# Crystals that contain lithium: locating a crystal with a chosen band gap

Target: a band gap of 2.09 eV, within 0.20 eV. Candidates: 9 crystals that contain lithium. Method: revPBE in Quantum ESPRESSO, one candidate per run. All geometries had been optimized with PBEsol before this work.

The known mean atomic masses of the candidates are as follows.

```
candidate    structure  mean atomic mass (u)
LiTaNCl          P-6m2                    59
CaLiSiHO4         P2_1                    18
Li2TaNbO6          R-3                    38
SrLi2TaNbO7       Cmmm                    41
Li4In2SbAs      P4/mmm                    57
Li2TaNbO6           C2                    38
CaLiSnHO4         P2_1                    29
Li2AgP        P6_3/mmc                    38
Li5NCl2           R-3m                    15
```

In earlier results for crystals that contain lithium, a smaller band gap mostly comes with a higher mean atomic mass. Candidates are chosen with this in mind.

The first candidate is Li4In2SbAs. Its band gap comes out at 0.00 eV. Below the target, the search moves to a lower mean atomic mass and takes Li2TaNbO6 (R-3) (38 u). This gives 2.94 eV. By a straight line through the last two points, the target lies near a mean atomic mass of 43 u. We take SrLi2TaNbO7, with 41 u, and obtain 1.97 eV. It meets the target within the tolerance. The search ends after three runs.